Finding the biaxial strain in the (001) plane that gives LaYAl2O6 (I-42m) a target volume per atom

For LaYAl2O6 (I-42m), we search for the biaxial strain in the (001) plane that gives a volume per atom of 10.36 Å³ within 0.02 Å³, using PET-OMat-S in UPET. For this question, the data set offers runs at -3, -2, -1 and 0 % and nowhere else.

The first run, at 0 %, gives 10.74 Å³. The current value is too high, and stretching a crystal usually gives it more volume. The search therefore continues with -1 %, where it finds 10.61 Å³.

A straight line through the two latest runs hits the target at roughly -2.9 %. At -3 %, the nearest available setting, the result is 10.35 Å³. This value falls within the tolerance of the target, so the search ends here after three runs.

The table below lists every run described above, in the order we made them.

```
strain (%)  volume per atom (Å³)
0                          10.74
-1                         10.61
-3                         10.35
```